Calculations with HSE06 in the unnamed plane-wave code tell us at which share of P replaced by As the density of AlB2SbP2 (P3m1) equals 4.5 g/cm³ within 0.1 g/cm³. The available runs use 0, 25, 50, 75 and 100 %, and nothing lies in between.

At 100 %, the first calculation yields 4.9 g/cm³. The search starts at the end of the available range, but the value there is too high. As a result, every remaining candidate lies on one side, and 50 % comes next. It yields 4.4 g/cm³.

The result falls within the tolerance, which completes the search. Exactly 4.5 g/cm³ would correspond to about 60.0 %, interpolating between the runs.